The question addressed here is which of 10 crystals of space group Pnnm has a bulk modulus of 291.7 GPa, within 5.0 GPa. The bulk modulus is calculated for one candidate at a time with PET-MAD-S 1.6 in UPET. For each candidate the volume per atom is known from prior calculations, as set out below.

```
candidate,volume per atom (Å³)
Zn2C,12.36
RuSe2,18.41
OsAs2,17.23
VMoN2,9.39
TiMoN2,9.94
RuBi2,24.02
CuIrGe2,15.78
FeS2,13.47
RuP2,14.64
RuSb2,21.56
```

Earlier results for crystals of space group Pnnm show that those with a larger volume per atom mostly have a lower bulk modulus, and this tendency guides the choice of candidates. The initial candidate, RuSe2, gives a value of 135.6 GPa. The value lies below the target. The next candidate is therefore TiMoN2, with a smaller volume per atom of 9.94 Å³, and its calculation yields 254.4 GPa. Because this value is below the target, the next calculation concerns VMoN2, whose volume per atom is smaller, at 9.39 Å³. It returns 293.9 GPa. The result matches the target of 291.7 GPa, so this crystal is the one sought, found after three runs.